# ZrHfO4 (P-4m2): finding the biaxial strain in the (001) plane that gives a chosen band gap

I looked for the biaxial strain in the (001) plane at which the band gap of ZrHfO4 (P-4m2) hits 4.87 eV (tolerance 0.02 eV), using r2SCAN in VASP 6.6.1. Runs are only available at -3, -2, -1 and 0 %.

A first run at 0 % gives 4.84 eV. Since the starting run used an extreme setting and fell short, everything left lies on one side of it. -1 % is next and gives 4.92 eV. There is no setting that hits 4.87 eV. It falls between the results of the adjacent settings -1 % and 0 %, both outside the tolerance. Closest: 0 %, with 4.84 eV. By linear interpolation the target corresponds to about -0.4 %.